**Finding the right biaxial strain in the (001) plane for a chosen in-plane stress in TiO2 (P4_2/mnm)**

At which biaxial strain in the (001) plane does the in-plane stress of TiO2 (P4_2/mnm) reach -3.196 GPa, give or take 0.300 GPa? Calculations with PET-OMat-S in UPET 0.3.1 can answer that. Only -1, -0.5, +0.5 and +1 % are available as settings for the runs.

We start at -0.5 % and get -1.680 GPa. With the current value too high, we can use a simple physical fact. More stretching needs more tensile stress. Following this, the search moves to -1 % and obtains -3.390 GPa. This is close enough to the target of -3.196 GPa, and the search stops.